I want to find the biaxial strain in the (010) plane at which Nb2O5 (C2/m) has a mean nearest-neighbour distance of 1.861 Å, within 0.001 Å. For this, I run PBEsol calculations in VASP. The set of settings I can compute is fixed to -2, -1, 0, +1 and +2 %, and no other setting can be checked.

At -2 %, the first calculation yields 1.865 Å.

Because the starting setting was already at the edge of the range and its result was too high, the search can only move in one direction. I take 0 % and obtain 1.861 Å. That meets the target of 1.861 Å within the tolerance, and the search ends after two runs.